Among 13 crystals that contain aluminium, the one with a formation energy of -2.83 eV/atom is to be found, to within 0.10 eV/atom. The candidates are calculated one at a time in VASP with PBE+U. Earlier calculations have provided the volume per atom of all candidates. They are collected in the following table.

```
candidate             volume per atom (Å³)
CaAl2Fe2O7 (R-3c)                     16.8
GdAl10Ru2 (Cmcm)                      16.5
Eu2AlPd2 (Fdd2)                       24.2
GdAlPd2 (Pnma)                        19.0
Mg4AlFeO7 (P6_3/mmc)                  11.3
Cr2Al4O9 (Pbam)                       11.0
GdMgAl2 (Pnma)                        22.0
Gd2Al2Re3B4 (C2/c)                    14.3
Al7CoBi4O18 (P2)                      12.3
CaV2Al2O7 (C2/c)                      14.0
Eu2Zn2Al9Ir (Cmcm)                    18.5
NaMnAlO4 (P6_222)                     15.6
GdLu2Al9Ni6 (P6/mmm)                  15.7
```

Among crystals that contain aluminium, a larger volume per atom has mostly been found together with a higher formation energy in earlier results. The search is guided by this rule.

The calculation is first made for Gd2Al2Re3B4, giving -0.07 eV/atom. The value is too high. The next candidate is therefore Cr2Al4O9, whose volume per atom of 11.0 Å³ is smaller, and -2.88 eV/atom is found for it. This crystal is therefore the one that was looked for, and the search is complete.